Setting the uniaxial stress of AlSb (zinc blende) by adjusting the strain along [110] under uniaxial stress

Problem: find the strain along [110] under uniaxial stress for which the uniaxial stress of AlSb (zinc blende) is −0.42 GPa, within 0.08 GPa. Method: calculations with PBE, carried out in VASP. The available settings are -1.5, -0.75, +0.75 and +1.5 %, and no other values can be run.

We start at −1.5 %. The result is −0.78 GPa. It is known that more stretching needs more tensile stress. Since the value so far is too low, this points the search toward −0.75 %, and that setting gives −0.40 GPa. The search is therefore complete after two runs, with the result within the tolerance.